### SrS (rock salt): finding the shear strain between [001] and [110] that gives the wanted minimum direct gap

Using G0W0@PBE in VASP, I searched for the shear strain between [001] and [110] at which SrS (rock salt) has a minimum direct gap of 4.383 eV, within 0.006 eV. For the structures themselves, a prior relaxation with PBEsol was used. As for the grid, it covers 0, +1.5, +3 and +4.5 % and nothing in between, since no other settings could be run.

Starting at 0 %, the result is 4.396 eV.

With the first run at the end of the range already too high, the search could only move one way. Running +1.5 % gave 4.365 eV.

Neither 0 % nor +1.5 % gets within tolerance, although 4.383 eV lies between their results and no setting sits between them. Best of the two is 0 % with 4.396 eV. Linear interpolation suggests the target corresponds to about +0.6 %.